At which biaxial strain in the (001) plane does the density of La2Mn3Ir3Ge4 (P2/m) come to 10.057 g/cm³, within 0.020 g/cm³? We answer this with calculations using MACE-MPA-0 in MACE 0.3.16. Calculations were possible only at -1.5, -0.75, 0, +0.75 and +1.5 %.

The first run, at 0 %, gives 10.236 g/cm³.

The value so far is too high. Since stretching a crystal usually lowers its density, the next setting should lie on the side that corrects this, so we try +1.5 %, which gives 10.046 g/cm³.

Since the result now agrees with the target within the tolerance, no further runs are needed.

To hit 10.057 g/cm³ exactly, interpolation between the runs suggests about +1.413 %.